Among 14 films with (100) faces, we look for an ionisation energy of 4.44 eV. Anything within 0.10 eV will do. The ionisation energy comes from revPBE calculations in SIESTA 5.4.2, done for one candidate after another. A note on structures. These were relaxed with PBE before the calculations here.

The table below lists the band gap for each candidate. These values come from earlier calculations.

```
candidate        crystal structure    film  band gap (eV)
SiGeN2O(100)                  P2_1   9.7 Å           2.85
ZrHfO4(100)                  I-4m2   8.0 Å           3.90
ZrO2(100)                   Pca2_1  10.6 Å           3.75
Al2GaAs3(100)                I-4m2   6.1 Å           0.36
YSc4N5(100)                   C2/m   9.4 Å           0.65
TaVO5(100)                  Pmn2_1   9.4 Å           1.55
Zn2CdSeS2(100)                Imm2   6.0 Å           2.25
HfO2(100)                 P4_2/nmc   5.4 Å           2.73
Mn2HgS3(100)                  Imm2   8.1 Å           0.35
NbAlO4(100)                   C2/m  17.5 Å           3.14
SrZrTiPbO6(100)                I-4  11.4 Å           2.57
TiWO5(100)                  Pmn2_1   5.7 Å           1.84
Al4GaAs2P3(100)               Imm2   5.9 Å           0.41
SiGeO4(100)                   Cmmm   6.1 Å           3.02
```

Among films with (100) faces, a larger band gap mostly goes with a higher ionisation energy. This guides our choice. Our first calculation is for Al2GaAs3(100). It gives 5.06 eV. Above the target, so the next candidate should have a smaller band gap. Mn2HgS3(100), at 0.35 eV, gives 4.44 eV. This crystal is the one we were looking for.